Setting the mean nearest-neighbour distance of CsPbBr2Cl (P4/mmm) by varying the biaxial strain in the (100) plane

At what biaxial strain in the (100) plane does the mean nearest-neighbour distance of CsPbBr2Cl (P4/mmm) reach 3.17 Å, to within 0.01 Å? We answer this with SevenNet-0+D3(BJ) calculations in SevenNet. Since calculations could be done at -1.6, -0.8, 0, +0.8 and +1.6 % only, the question must be answered among these values.

A first calculation at 0 % yields 3.14 Å.

+1.6 % is the next choice: the value is too low, and stretching a crystal usually moves its atoms apart. It yields 3.17 Å.

We have thus reached 3.17 Å within the tolerance, and the search finishes here.